### Tuning the minimum optical phonon frequency of ScFeBi2O6 (R3) by biaxial strain in the (0001) plane

At which biaxial strain in the (0001) plane does the minimum optical phonon frequency of ScFeBi2O6 (R3) reach 73 cm⁻¹, within 1 cm⁻¹? We answer this with PBEsol calculations in the unnamed code. Only the settings 0, +0.75, +1.5 and +2.25 % are available for runs.

At 0 %, the first calculation yields 83 cm⁻¹. The first result, taken at an end of the range, was too high. This leaves only one direction open. Running with +0.75 % gives 80 cm⁻¹. A straight line through the last two points hits the target at about +2.50 %. At +2.25 %, the closest available, we obtain 73 cm⁻¹. This falls within the tolerance. The search is complete after three runs.